### Progress report: searching crystals of space group Cmmm for a chosen bulk modulus

Which of the 11 crystals of space group Cmmm reaches a bulk modulus of 236 GPa, within 4 GPa? We answer this by calculating candidates one at a time with LDA in the unnamed code.

For each candidate, the formation energy is known from previous calculations, as listed below.

```json
[
  {"candidate": "ZrNb3O8", "formation energy (eV/atom)": -3.050},
  {"candidate": "ZrGe3O8", "formation energy (eV/atom)": -2.367},
  {"candidate": "TiIrO4", "formation energy (eV/atom)": -2.219},
  {"candidate": "WMoO4", "formation energy (eV/atom)": -2.281},
  {"candidate": "TiTaSi2", "formation energy (eV/atom)": -0.454},
  {"candidate": "TiWO4", "formation energy (eV/atom)": -2.797},
  {"candidate": "ZrSi3O8", "formation energy (eV/atom)": -3.099},
  {"candidate": "Al2CoCu", "formation energy (eV/atom)": -0.308},
  {"candidate": "WSiGe", "formation energy (eV/atom)": -0.211},
  {"candidate": "WMoSi4", "formation energy (eV/atom)": -0.517},
  {"candidate": "Al3Fe5", "formation energy (eV/atom)": -0.341}
]
```

We let earlier results guide the search. For crystals of space group Cmmm, those with a higher formation energy have mostly shown a lower bulk modulus. For the first candidate, WSiGe, the result is 219 GPa. That is too low, so the next candidate should have a lower formation energy. We chose WMoSi4, whose formation energy is −0.517 eV/atom, and it gives 233 GPa. That matches the target of 236 GPa within the tolerance, and the search ends after two runs.